# A target effective electron mass among crystals that contain aluminium

Among 14 crystals that contain aluminium, we look for one with an effective electron mass of 0.57 mₑ, to within 0.05 mₑ. Each candidate is calculated in turn, with r2SCAN in GPAW. We start from known values. Earlier calculations give the following band gaps:

| candidate | band gap (eV) |
|---|---|
| Zr2NbAlO8 (I-4) | 3.4 |
| YAlAs2 (P3m1) | 1.3 |
| Al2Ge2O7 (C2/c) | 4.4 |
| Sr3AlAs3 (Cmce) | 1.3 |
| AlBN2 (Pca2_1) | 5.3 |
| ZrAl2PbO6 (P4/mmm) | 2.1 |
| Mg2AlCuSe4 (I-42m) | 1.9 |
| BaZrAl2O6 (P4/mmm) | 2.1 |
| AlBSbP (P3m1) | 0.9 |
| Al3GaIn2Sb5As (Cm) | 0.7 |
| CaHfAl2O6 (P4/mmm) | 2.6 |
| Al2PbB2O7 (R32) | 5.0 |
| ScAl2GaN4 (P-42m) | 3.5 |
| Al2GaN3 (P3m1) | 3.6 |

Among crystals that contain aluminium, a larger band gap mostly goes with a larger effective electron mass, according to earlier results. That helps us pick the next candidate.

Our first calculation, for Al2PbB2O7, gives 1.67 mₑ. That is too high, so next we take a crystal with a smaller band gap: YAlAs2, whose band gap is 1.3 eV. It gives 0.14 mₑ. Below the target, so we choose CaHfAl2O6, whose band gap of 2.6 eV is larger, and obtain 0.60 mₑ. That matches 0.57 mₑ within the tolerance, so this crystal is our answer.